Matching a wanted band gap within crystals that contain nitrogen

This search runs through 13 crystals that contain nitrogen one by one. It stops at a band gap of 2.508 eV, within 0.100 eV. All calculations use LDA in CP2K 2026.2. The volume per atom of every candidate is known from earlier calculations. It is listed below.

```
candidate,structure,volume per atom (Å³)
GaInSbN,Pmm2,20.337
AlIn5AsPN4,Cm,17.288
Al3P2N,Imm2,16.067
AlInSn4N2,P-6m2,19.281
Al3SbAsN,P3m1,19.527
In2BN3,P3m1,12.058
AlB3N4,P3m1,6.815
InAlN2,R-3m,10.241
BN,P-6m2,8.716
Zr4CN2,I4/mmm,13.561
Al2In2As3N,R3m,21.642
AlB2N3,I-4m2,7.090
ZrSi3Ge2N8,Pm,11.806
```

Earlier results for crystals that contain nitrogen show a trend. Those with a larger volume per atom mostly have a smaller band gap. This guides the choice. The first candidate is GaInSbN. Its band gap comes out at 0.000 eV. Too low. In2BN3, with a smaller volume per atom of 12.058 Å³, comes next. It yields 0.459 eV. The result is too low. Next is AlB3N4, with a smaller volume per atom (6.815 Å³). It gives 3.584 eV. Fitting a straight line to the last two points gives a volume per atom of about 8.620 Å³. BN, at 8.716 Å³, is the nearest match left. It yields 4.241 eV. The rule of thumb fails for BN. The result moved away from the target. The volume per atom is only a partial guide. Since the result exceeds the target, the next candidate should have a larger volume per atom. This is ZrSi3Ge2N8 (11.806 Å³), which gives 2.485 eV. This is the crystal sought. The search ends after five runs.